This run series determines the pressure at which the exciton binding energy of AsOF (Cc) reaches 0.718 eV, within 0.030 eV. Each run is an HSE06+BSE calculation in VASP 6.6.1. Before these calculations, the structures had been relaxed with HSE06+D3. Calculations are restricted to the settings 0, 2, 4 and 8 GPa.

A first calculation is made at 0 GPa. It returns 1.174 eV.

The first run used the setting at one end of the range, and its value is too high. Only settings on one side of it remain. The next run uses 4 GPa. It gives 0.727 eV. This value lies within the tolerance. The search is complete after two runs.